Which of these 10 crystals that contain strontium has a density of states near the Fermi level of 0.63 states/eV per atom, to within 0.02 states/eV per atom? To find out, we calculate the density of states near the Fermi level for one candidate at a time, using SCAN in VASP.

The table below lists the volume per atom of each candidate, known from earlier calculations.

```
candidate   structure  volume per atom (Å³)
SrAgO2         P4/mmm                  14.8
BaSrZrNbO6      F-43m                  14.1
SrGa2Pt3       P6/mmm                  17.8
SrAuO2         P4/mmm                  15.0
Sr2HfRuO6      P4/mmm                  12.9
SrSi2Pb2        P-3m1                  29.0
SrHg        CsCl type                  30.5
Sr2TiNbO6      P4/mmm                  12.6
SrNi2As2       I4/mmm                  17.8
SrMg2AlIn        I4mm                  26.5
```

Earlier results for crystals that contain strontium show that those with a larger volume per atom mostly have a higher density of states near the Fermi level as well. We can use this to guide our choice among the candidates. To begin, we calculate SrNi2As2 and obtain a density of states near the Fermi level of 0.58 states/eV per atom. Too low. So the next pick has a larger volume per atom. SrMg2AlIn, with 26.5 Å³, gives 0.52 states/eV per atom. With SrMg2AlIn, the value went the wrong way, even though the rule of thumb suggested otherwise. This shows that the volume per atom alone does not decide the result. The search goes on. Since the value is too low, a crystal with a larger volume per atom is chosen next. This is SrHg, with 30.5 Å³, and it gives 0.63 states/eV per atom. We can stop here: this crystal meets the target of 0.63 states/eV per atom.